The Fermi velocity of CuAu (P4/mmm) should come to 13.594 ×10⁵ m/s, within 0.020 ×10⁵ m/s. I search over the biaxial strain in the (001) plane, with RPBE in GPAW. Structural relaxation was done separately, with PBEsol. Only 0, +0.5, +1 and +1.5 % can be computed, so I stay with those.

Starting point +0.5 %. Result: 13.429 ×10⁵ m/s. Too low. One run does not show which way to go, so I try 0 %. It gives 13.247 ×10⁵ m/s. From a straight line through the last two runs: about +0.95 %. Next run at +1 %, the closest I can use. Result: 13.594 ×10⁵ m/s. This result is within the tolerance, so no further runs are needed.